# Dependence of the mean nearest-neighbour distance of GeBiSbTe4 (R3m) on strain along [1-100] under uniaxial stress

A target mean nearest-neighbour distance of 3.0118 Å, with a tolerance of 0.0007 Å, is set for GeBiSbTe4 (R3m). The required strain along [1-100] under uniaxial stress is located by calculations with rev-vdW-DF2 in VASP 6.6.1. Runs are possible only at the following settings: -1.2, 0, +1.2 and +2.4 %.

A first run is made at 0 % and gives 3.0233 Å.

The value obtained so far is too high. Since stretching a crystal usually moves its atoms apart, −1.2 % was run next, and 3.0116 Å was obtained. The target of 3.0118 Å is thereby met within the tolerance. No further runs are needed.